**Adjusting the strain along [100] under uniaxial stress to reach a target Fermi velocity in Sn (I4/mmm)**

A value of the strain along [100] under uniaxial stress is looked for at which the Fermi velocity of Sn (I4/mmm) lies within 0.01 ×10⁵ m/s of 15.73 ×10⁵ m/s. The calculations are done in the unnamed plane-wave code with r2SCAN. It should be kept in mind that runs are possible at -3.6, -2.4, -1.2 and 0 % and at no other settings.

To begin with, a calculation is made at 0 %. It gives 15.56 ×10⁵ m/s. A value that is too low was found at the first setting, which lies at the edge of the available range. All remaining candidates are on one side of it. -1.2 % is therefore chosen, and the result is 15.59 ×10⁵ m/s. The direction of the last step was correct, but a larger change is needed. The calculation is therefore repeated at -2.4 %, and 15.66 ×10⁵ m/s is found. A linear estimate from the last two runs puts the target at about -3.6 %. Since the nearest setting that can be used is -3.6 %, the next run is made there. It gives 15.72 ×10⁵ m/s. The result is close enough to the target, 15.73 ×10⁵ m/s, and no further runs are needed. In total, four runs were made.